How the pressure changes the lattice parameter c of NiSi (Pnma)

Our task concerns NiSi (Pnma). We look for the pressure at which its lattice parameter c is 5.483 Å, within 0.006 Å. The calculations use PBEsol and run in VASP. Only the following settings can be chosen for a run: 0, 2, 4 and 8 GPa.

Our starting point is 0 GPa. There the calculation gives 5.537 Å.

The current value is too high. Here the physics helps, since pressure usually shortens the lattice parameters. The next setting is therefore 4 GPa. It gives 5.484 Å. This value lies within the tolerance. The search ends after two runs.